**Memo: strain along a shortest lattice vector under uniaxial stress needed to reach a target band gap for GeSnO4 (single layer)**

To find the strain along a shortest lattice vector under uniaxial stress that brings the band gap of GeSnO4 (single layer) to 3.18 eV (within 0.02 eV), a series of PBE calculations was run in FLEUR. Relaxation of the crystal structures had been carried out with PBEsol beforehand. Runs are available only at -1.6, -0.8, 0, +0.8 and +1.6 %.

The first run, at 0 %, gives 3.03 eV. Since the value is too low and the direction is not yet known, a second run was made at +1.6 %. It gives 2.88 eV. From the last two points, a linear estimate places the target at about −1.60 %. The run at −1.6 %, the closest setting, returns 3.18 eV. That is within tolerance of the target, so the search stops here.